### The longitudinal speed of sound of Si (diamond) as a function of biaxial strain in the (110) plane

At which biaxial strain in the (110) plane does the longitudinal speed of sound of Si (diamond) come to 8.448 km/s, within 0.020 km/s? We answer this with PBEsol calculations in Quantum ESPRESSO. Runs are available at 0, +1.2, +2.4 and +3.6 % and at no other setting.

We start at +1.2 % and obtain 8.575 km/s.

The value lies above the target. With only one run, the direction is unclear, so a second run at +2.4 % follows and gives 8.438 km/s.

The value is close enough to the target, so the search concludes after two runs.